Search over pressure for Rh (fcc). Target density of states near the Fermi level: 1.19 states/eV per atom within 0.01 states/eV per atom. Each run is a PBEsol calculation in CP2K. Calculations can be done for 0, 4, 8 and 12 GPa and for no other settings.

Run 1, at 0 GPa: 1.24 states/eV per atom. Run one was at an extreme setting. The value was above the target. Only one direction is left to search. 4 GPa was tried next. Result: 1.21 states/eV per atom. The last two points on a straight line give about 6.7 GPa for the target. The run goes to 8 GPa, the nearest option, and gives 1.19 states/eV per atom. This lies within the tolerance. The search ends.